**Screening films that contain aluminium by band gap**

We searched 10 films that contain aluminium for a band gap of 2.468 eV within 0.100 eV, running PBE in Quantum ESPRESSO on one candidate at a time.

Values of mean nearest-neighbour distance for all candidates were already available from earlier calculations:

```
candidate       crystal structure                     film  mean nearest-neighbour distance (Å)
AlN(110)              zinc blende                   10.9 Å                                 1.87
Sc4AlN5(100)                 C2/m                    4.5 Å                                 1.97
AlGaO3(100)                  C2/m                    5.9 Å                                 1.86
Al12W(001)                   Im-3                    3.8 Å                                 2.69
Al2SbP(11-20)                 R3m                    8.3 Å                                 2.44
Al2InAsP2(010)                  –  12 Å, As at the surface                                 2.41
NbAl(11-20)               WC type                    8.8 Å                                 2.77
AlPd2(010)                   Pnma                    4.1 Å                                 2.52
AlP(0001)                    R-3m                   13.2 Å                                 2.36
YAlO3(11-20)                 R-3c                   10.6 Å                                 1.95
```

For films that contain aluminium, a larger mean nearest-neighbour distance had mostly come with a smaller band gap in earlier results, so the search followed that trend. For the first candidate, AlGaO3(100), the band gap came out as 2.997 eV. To bring the value down, we picked Sc4AlN5(100), with a larger mean nearest-neighbour distance of 1.97 Å, and obtained 0.000 eV. Following a straight line through the last two points to a mean nearest-neighbour distance of about 1.88 Å, we chose AlN(110) (1.87 Å). The result was 2.525 eV. This was the crystal the search had been looking for, found after three runs.